Aim: find the strain along [0001] under uniaxial stress at which BaSi2 (CdI2 type) has a density of 4.356 g/cm³, within 0.006 g/cm³. Calculations with PBEsol in SIESTA. Available settings for the runs: -2.4, -1.2, 0, +1.2 and +2.4 %. No other values can be run.

First run at 0 %: 4.326 g/cm³.

With the value too low, -2.4 % is taken next, since stretching a crystal usually lowers its density. Obtained: 4.382 g/cm³.

A linear estimate gives about -1.3 %. Run at -1.2 %, nearest possible: 4.355 g/cm³.

The target was 4.356 g/cm³, and this result is within tolerance. Done.